The aim is a volume per atom of 10.75 Å³ (tolerance 0.01 Å³) for Mg3Al2N4 (C2/c), to be reached by adjusting the strain along [100] under uniaxial stress. All runs are carried out with UPET at the PET-OMAD-S level. Only the settings -1.2, 0, +1.2 and +2.4 % can be used for runs.

The initial run is carried out at +2.4 % and gives 10.95 Å³. A value that is too high has been obtained up to this point. Given that stretching a crystal usually gives it more volume, the next run is made at +1.2 %. The result is 10.88 Å³.

A straight line through the last two runs reaches the target at about -1.0 %. The nearest available setting, -1.2 %, gives 10.75 Å³. The target of 10.75 Å³ is thus reached within the tolerance, and the search ends here.